## Targeting a given change in volume per atom within sodium-doped crystals

Which of 11 sodium-doped crystals has a change in volume per atom of 1.91 % within 0.10 %? To answer this, the change in volume per atom was calculated candidate by candidate using PBEsol in GPAW 26.7.0.

For each candidate, the distance to the site's neighbours is available from earlier calculations and is given in the following table.

```
candidate  crystal structure                      defect  mean distance to neighbours (Å)
KCrS2                   R-3m  Na-doped, cell of 28 atoms                             3.00
SrB6                   Pm-3m  Na-doped, cell of 56 atoms                             3.06
K4HgP2                  R-3m  Na-doped, cell of 28 atoms                             3.55
CdAs2                 I4_122  Na-doped, cell of 24 atoms                             2.83
LiTaS2              P6_3/mmc  Na-doped, cell of 32 atoms                             2.63
SrGaGeH                 P3m1  Na-doped, cell of 36 atoms                             2.42
LiC                     Immm  Na-doped, cell of 32 atoms                             2.50
LiBr                wurtzite  Na-doped, cell of 36 atoms                             2.78
SrAl4                 I4/mmm  Na-doped, cell of 25 atoms                             3.46
CaB2S4                  Cccm  Na-doped, cell of 42 atoms                             2.94
KLiTe                 P4/nmm  Na-doped, cell of 24 atoms                             3.42
```

For sodium-doped crystals, earlier results indicate that the change in volume per atom tends to be smaller when the distance to the site's neighbours is larger. This was used to select the next candidate.

First, Na-doped CdAs2 was calculated. The result is 1.65 %.

This is below the target, so a crystal with a smaller distance to the site's neighbours was chosen next: Na-doped LiBr, whose distance to the site's neighbours is 2.78 Å. It gives 1.91 %.

The result matches the target of 1.91 % within the tolerance, so this is the crystal sought.